The strain along [010] under uniaxial stress that gives Ga5As3P2 (Imm2) a chosen density

Calculations with PBEsol, run in VASP 6.6.1, were used to find the strain along [010] under uniaxial stress that brings the density of Ga5As3P2 (Imm2) to 4.864 g/cm³, allowing a deviation of 0.005 g/cm³. For this question the available runs cover -2, -1, 0, +1 and +2 % only.

Starting at 0 %, the calculation gives 4.887 g/cm³. Given that stretching a crystal usually lowers its density, a result that is too high calls for a move toward +2 %. The run there gives 4.836 g/cm³. A linear estimate from the last two results puts the target near +0.9 %, so the next run is at +1 %, the closest setting available, and gives 4.861 g/cm³. The result lies within the allowed deviation from the target, so the search ends after three runs.

For reference, every run mentioned so far appears below, in the sequence in which it was performed.

```
strain (%)  density (g/cm³)
0                     4.887
2                     4.836
1                     4.861
```